Band gap of InP (zinc blende) as a function of share of P replaced by As

For InP (zinc blende), the share of P replaced by As is varied until the band gap lies within 0.050 eV of 0.993 eV. The band gap at each setting is calculated with MS2 in VASP 6.6.1. Lattice parameters and atomic positions were fixed at the values from an r2SCAN relaxation. Runs are available only at 0, 25, 50, 75 and 100 %.

The first run, at 75 %, gives 0.200 eV. This is too low, and one run does not show which way to go, so a second run is made at 100 %. It gives 0.000 eV. The direction was wrong. A run at 25 %, on the opposite side, gives 0.713 eV. Moving on in the same direction to 0 % gives 0.995 eV. The search is complete after four runs, since this value is within the tolerance. Interpolation gives about 0.2 % as the setting for exactly 0.993 eV.